Identification among crystals of the Cu3Au type that contain nickel of a crystal with a given maximum zone-centre phonon frequency without LO shift

The aim is to identify, among 14 crystals of the Cu3Au type that contain nickel, one whose maximum zone-centre phonon frequency without LO shift equals 329.13 cm⁻¹ within 6.00 cm⁻¹. Each candidate is calculated separately in UPET using PET-OMat-S.

For all candidates, the mean atomic mass is available in advance, as shown below.

```
candidate  mean atomic mass (u)
Fe3Ni                        57
Ni3Pd                        71
Mg3Ni                        33
NiAu3                       162
NiAg3                        96
Ni3Si                        51
CoNi3                        59
Ni3Au                        93
Ni3Sb                        74
AlNi3                        51
InNi3                        73
NiPt3                       161
Ni3Ru                        69
Ni3Pt                        93
```

Previous results for crystals of the Cu3Au type that contain nickel suggest that the maximum zone-centre phonon frequency without LO shift is mostly lower when the mean atomic mass is higher, and the candidates are chosen accordingly.

The search begins with Ni3Ru, for which the calculated maximum zone-centre phonon frequency without LO shift is 246.69 cm⁻¹. With the value too low, Mg3Ni is chosen next for its lower mean atomic mass of 33 u. The calculation returns 331.24 cm⁻¹. The deviation from the target is within the tolerance, which identifies this crystal as the one sought.